The question here is at which share of Ta replaced by V the distance to the site's neighbours of Ta5NbC3 (Cm) reaches 2.087 Å, within 0.003 Å. Calculations with SevenNet-l3i5 in SevenNet are used to answer it. Calculations are available only at the following settings: 0, 5, 10 and 20 %.

Starting at 10 %, the result is 2.079 Å. The value is too low, and the direction to move is not yet known, so a second run follows at 5 %. It yields 2.087 Å. Since this agrees with 2.087 Å within the tolerance, the search is complete after two runs.